Calculations with r2SCAN in the unnamed code, done one candidate at a time, were used to find which of 11 crystals of space group Imm2 has a formation energy of −0.987 eV/atom, within 0.090 eV/atom.

The table lists the volume per atom for each candidate, from previous calculations.

| candidate | volume per atom (Å³) |
|---|---|
| TiSiGeSnO8 | 9.87 |
| HfSiGeSnO8 | 10.40 |
| Ga3As2P | 21.87 |
| GeBi2Te3Se | 33.50 |
| InFe2Pb | 19.40 |
| Cs3Rb2Ca2As3 | 38.16 |
| ZrSiGeSnO8 | 10.52 |
| Ga3Sb2P | 25.67 |
| TiAu7Pt | 17.17 |
| GaIn2As3 | 26.47 |
| ScGa2N3 | 12.35 |

For crystals of space group Imm2, previous results show a trend: larger volume per atom, mostly higher formation energy. The choice of candidates follows it. HfSiGeSnO8 first: −2.455 eV/atom. Too low. Moving to a larger volume per atom, I ran Ga3Sb2P (volume per atom 25.67 Å³) and got −0.290 eV/atom. Linear estimate from the last two points: volume per atom about 20.75 Å³. Nearest candidate left: Ga3As2P at 21.87 Å³. Result: −0.477 eV/atom. From a straight-line estimate the target should lie at a volume per atom of about 11.51 Å³. Next is ScGa2N3 (12.35 Å³), giving −0.992 eV/atom. That is close enough to −0.987 eV/atom to be within the tolerance, so this crystal is the one sought.